The target is a maximum zone-centre phonon frequency without LO shift of 424.89 cm⁻¹, within 20.00 cm⁻¹. The candidates are 9 crystals that contain zirconium. They are calculated one after the other with PET-MAD-S 1.6 in UPET. We start from earlier calculations of the mean nearest-neighbour distance. The table gives it for every candidate.

| candidate | structure | mean nearest-neighbour distance (Å) |
|---|---|---|
| ZrTa4C5 | C2/m | 2.2344 |
| Zr2MoN | P6_3/mmc | 2.4466 |
| ZrAlB4 | Pmmm | 1.9984 |
| Zr4SeS7 | R3m | 2.5835 |
| ZrGe | rock salt | 2.7322 |
| SrZrPt2Bi2 | R3m | 2.7974 |
| ZrO2 | P4_2/mnm | 2.1052 |
| ZrBN2Cl | I-4m2 | 1.7968 |
| Zr3TaSi3Ge | Pm | 2.5757 |

Among crystals that contain zirconium, those with a larger mean nearest-neighbour distance mostly have a lower maximum zone-centre phonon frequency without LO shift. We use this trend to choose the next candidate.

First comes Zr4SeS7. The calculated maximum zone-centre phonon frequency without LO shift is 324.75 cm⁻¹. The result is below the target, so we pick a crystal with a smaller mean nearest-neighbour distance. This is Zr2MoN, with 2.4466 Å. It yields 470.48 cm⁻¹. By a linear estimate, the target corresponds to a mean nearest-neighbour distance of about 2.4894 Å. Among those left, Zr3TaSi3Ge (2.5757 Å) is closest. The calculation gives 414.39 cm⁻¹. This is within the tolerance. The search is complete.